### The in-plane stress of Co2Pd3Si10 (I4/mmm) as a function of biaxial strain in the (001) plane

The task is to find the biaxial strain in the (001) plane at which Co2Pd3Si10 (I4/mmm) has an in-plane stress of 1.779 GPa, to within 0.200 GPa. Calculations with r2SCAN, run in the unnamed plane-wave code, are used for this. The setting can take only the values -1.6, -0.8, +0.8 and +1.6 %, and each run uses one of these.

The first run, at −0.8 %, gives −0.818 GPa. The current value is too low, and more stretching needs more tensile stress. Accordingly, +0.8 % is chosen next. It gives 0.807 GPa. A straight line through the last two runs reaches the target at about +1.76 %. The nearest available setting is +1.6 %, which gives 1.662 GPa. The result lies within the tolerance of the target value, and the search stops after three runs.